# The share of Sn replaced by In at which SiGe3Sn2 (P3m1) attains a chosen lattice parameter a

Using the unnamed code with PBEsol, we looked for the share of Sn replaced by In at which SiGe3Sn2 (P3m1) attains a lattice parameter a of 4.169 Å, accepting results within 0.002 Å. Runs are available at 0, 5.56, 12.5 and 25 % and at no other settings.

The first run, at 25 %, gives 4.149 Å. Because the first run was already at a limit of the range and came out too low, the remaining choices all fall on one side. 5.56 % was next in line and produced 4.179 Å.

From a straight line through the last pair of results, the target should be reached near 12.0 %. The nearest setting available to us is 12.5 %, and it yields 4.168 Å. This is close enough to 4.169 Å to satisfy the tolerance, and the search stops at this point.